For AlP (zinc blende), we ask which strain along [110] under uniaxial stress gives a maximum zone-centre phonon frequency without LO shift of 450.0 cm⁻¹, with a tolerance of 0.8 cm⁻¹, and answer it with PBEsol runs in VASP. Runs can be performed at -4.5, -3, -1.5 and 0 %, but not at any intermediate setting.

A first run at 0 % gives 434.0 cm⁻¹. Our first choice was an extreme setting, and its result was too low. All remaining candidates therefore lie on one side, and −1.5 % comes next, with a result of 439.3 cm⁻¹. By a linear estimate the target lies near −4.5 %. The nearest setting we can use is −4.5 %, which gives 450.3 cm⁻¹. That result meets the target of 450.0 cm⁻¹ within the tolerance, and we stop after three runs.